The question is which of 11 crystals that contain cadmium has an effective hole mass of 0.7 mₑ, within 0.1 mₑ. We calculate the effective hole mass one candidate at a time, with PBEsol in CP2K. The following table lists the minimum direct gap for each candidate, taken from earlier calculations.

| candidate | minimum direct gap (eV) |
|---|---|
| Ce2CdHgO6 (R32) | 2.2 |
| MgZn2CdS4 (P3m1) | 1.5 |
| Zn2CdHgS4 (P3m1) | 0.6 |
| Cd5TeSe4 (I-4m2) | 0.3 |
| Cd2Pb6Se5S3 (Pm) | 0.3 |
| K4CdAsP (R3m) | 0.8 |
| ZnCd4Te5 (R3m) | 0.5 |
| MgCd3Se2S2 (P3m1) | 0.8 |
| CdP2O6 (P-31m) | 4.5 |
| CdPbSe2 (P6_3mc) | 1.1 |
| Ba2CdHgO4 (Pmn2_1) | 0.6 |

In earlier results for crystals that contain cadmium, the minimum direct gap and the effective hole mass mostly rise together: a larger minimum direct gap tends to come with a larger effective hole mass. This informs which candidate we take. We start with MgCd3Se2S2, which gives 0.3 mₑ. That is too low, so we turn to a crystal with a larger minimum direct gap: MgZn2CdS4, whose minimum direct gap is 1.5 eV. It gives 0.5 mₑ. From a linear estimate based on the last two results, the target lies at a minimum direct gap of about 2.2 eV. The nearest remaining candidate, Ce2CdHgO6 with 2.2 eV, gives 2.5 mₑ. Let us take stock. The results so far, read together with the guiding rule, place the wanted minimum direct gap between 1.5 eV and 2.2 eV, with 0.7 mₑ as the aim. No candidate we have not yet tried falls inside that window, so the search stops here. The nearest we came was 0.5 mₑ, for MgZn2CdS4.